### Crystals of three elements screened by bulk modulus

Here 12 crystals of three elements are searched for a bulk modulus of 171.9 GPa, within 8.0 GPa. SevenNet-l3i5 runs in SevenNet take them one after another.

Known from earlier calculations, the volume per atom values of the candidates are as follows.

```
candidate           volume per atom (Å³)
Hf4AlN3 (P6_3/mmc)                  13.9
HfNb2C3 (P-3m1)                     11.8
NbNi2Rh (P4/mmm)                    13.5
Fe3Co2Pd5 (C2/m)                    13.7
Pt2SiGe (P2_1/m)                    16.3
TaMoN (P3m1)                        12.8
HfTiC2 (Pmmn)                       11.4
Ta2NbC3 (C2/m)                      11.3
GaBiO3 (C2/m)                       13.8
Mg2AgAu (P4/mmm)                    18.3
TaNb3Co8 (R3m)                      12.8
Zn2PCl (P-6m2)                      21.4
```

The choice rests on earlier results for crystals of three elements. There, the bulk modulus is mostly lower where the volume per atom is larger.

The first candidate is TaMoN. Its bulk modulus comes out as 271.9 GPa.

Too high. A crystal with a larger volume per atom comes next: Pt2SiGe, at 16.3 Å³. It gives 141.9 GPa.

Below target, so Hf4AlN3 is chosen for its smaller volume per atom of 13.9 Å³. It yields 175.1 GPa.

The search ends here, after three runs. This crystal is the one sought.